The aim is to find the strain along [010] under uniaxial stress that brings the mean nearest-neighbour distance of ZrTi3Si4 (P2_1/m) to 2.514 Å within 0.001 Å. We calculate this with PET-MAD-S 1.6 in UPET. We compute this quantity only at 0, +0.75, +1.5 and +2.25 %.

We start at 0 % and obtain 2.499 Å. Because stretching a crystal usually moves its atoms apart and the present value is too low, we choose +0.75 % as the next setting. It gives 2.504 Å. From a linear estimate, the target lies at about +2.25 %. The nearest setting we can use is +2.25 %, and it yields 2.514 Å. This run satisfies the tolerance and completes the search.